Calculations with r2SCAN in VASP 6.6.1 determine which biaxial strain in the (11-20) plane brings the mean nearest-neighbour distance of Li3Al2 (R-3m) to 2.7432 Å, within 0.0010 Å. For this search, runs are limited to 0, +1.2, +2.4 and +3.6 %.

A first calculation at +1.2 % gives 2.7293 Å. With the result too low, the search turns to the side indicated by physics: stretching a crystal usually moves its atoms apart. Accordingly, +2.4 % is run next and returns 2.7363 Å. By a linear estimate through the last two points, the target lies at about +3.6 %. The next run uses +3.6 % and yields 2.7428 Å. The result matches 2.7432 Å within the tolerance. The search ends here.